Search over pressure for a target lattice parameter b in Al2GaBAs4 (Cm)

The aim is to determine the pressure for which Al2GaBAs4 (Cm) attains a lattice parameter b of 3.7875 Å, within a tolerance of 0.0030 Å. The calculations are carried out in GPAW with PBE. Calculations are available only at the following settings: 0, 1, 2 and 3 GPa.

A first calculation at 0 GPa returns 3.8028 Å.

So far the result is too high. It is known that pressure usually shortens the lattice parameters. The search therefore moves to 1 GPa, which yields 3.7856 Å.

The result is within the tolerance, so no further run is needed. In total, two runs were made.